I searched for the thickness of a film with (110) faces that gave InN (zinc blende) an electron affinity of 4.3 eV within 0.1 eV, calculating each setting with PBE in ABINIT 10.8.3. The set of settings open to calculation was 3.6, 5.4, 7.1 and 8.9 Å, and nothing else.

At 8.9 Å, the first result was 4.8 eV. The result from the first run, made at an end setting, was too high. Because no setting existed past that end, the search could only continue in one direction, and 5.4 Å gave 4.6 eV. Right direction, not far enough. The next run, further along at 3.6 Å, gave 4.3 eV. Since that was close enough to 4.3 eV, no further runs were needed.